Problem: at which share of O replaced by P does the gap between filled and empty levels of SrSnO3 (Imma) reach 0.79 eV, to within 0.08 eV? This is answered by calculations with r2SCAN in the unnamed plane-wave code. Calculations can only be run at the following settings: 0, 2.78, 4.17 and 16.67 %.

The first run, at 0 %, gives 2.56 eV. The first run, at the outermost setting, gave a value that is too high. With that, the search can only move in one direction. Next comes 2.78 %, with a result of 0.97 eV. Continuing in the same direction, at 16.67 % the result is 0.00 eV. A linear estimate from the last two runs puts the target near 5.4 %. We take the closest setting, 4.17 %, and obtain 0.78 eV. This is within the tolerance of the target, so the search ends here.